Screening crystals that contain oxygen for a particular volume per atom

Which of 10 crystals that contain oxygen has a volume per atom of 12.3 Å³, within 0.2 Å³? The volume per atom is calculated with WC in Quantum ESPRESSO, one candidate at a time.

The candidates are listed below together with their mean atomic mass, which is known beforehand.

```
candidate   structure  mean atomic mass (u)
La2AlInO6         R-3                  51.6
FeO         rock salt                  35.9
MgZn2Cd3O6       P31m                  49.0
Na2TaNbO6         R-3                  41.6
La3GaO          Pm-3m                 100.5
NaLiO          P4/nmm                  15.3
TaNbAg2O6         R-3                  58.6
MgZn3O4          Amm2                  35.6
NbCoO4           Cmmm                  36.0
SrTiO3            R3m                  36.7
```

Previous results for crystals that contain oxygen reveal that the mean atomic mass and the volume per atom tend to rise together, those with a higher mean atomic mass mostly having a larger volume per atom. This helps to narrow the search.

The first candidate is NaLiO, whose volume per atom comes out as 10.3 Å³. The result falls short of the target, and the search turns to a higher mean atomic mass. The choice is MgZn3O4, at 35.6 u, which yields 12.4 Å³. This is the crystal the search was meant to find, and it took two runs to reach it.